A worked example: pressure and the lattice parameter a of InTe (rock salt)

For InTe (rock salt), we look for the pressure that gives a lattice parameter a of 6.1245 Å (within 0.0070 Å). Calculations with PBEsol in VASP will tell us. Runs are possible at 0, 1, 2 and 4 GPa, and at no other setting.

Run one, at 0 GPa, gives 6.1611 Å.

Physics tells us that pressure usually shortens the lattice parameters. The value is too high, so we step to 1 GPa. The result is 6.1209 Å.

The result lies within the tolerance. The search is over after two runs.

An interpolation between runs puts exactly 6.1245 Å at roughly 0.91 GPa.